It is to be determined at which biaxial strain in the (0001) plane the density of GaCuS2 (P3m1) is 4.64 g/cm³, with a tolerance of 0.01 g/cm³. PBEsol calculations in Quantum ESPRESSO are used for this. The runs are limited to -3, -2, -1 and 0 %, and no other settings can be calculated.

A first run was made at -2 %, giving 4.57 g/cm³. It is known that stretching a crystal usually lowers its density. As the current value is too low, -3 % is chosen for the next run, and a value of 4.64 g/cm³ is obtained. As the target is reached within the tolerance, the search is stopped. Two runs were made in all.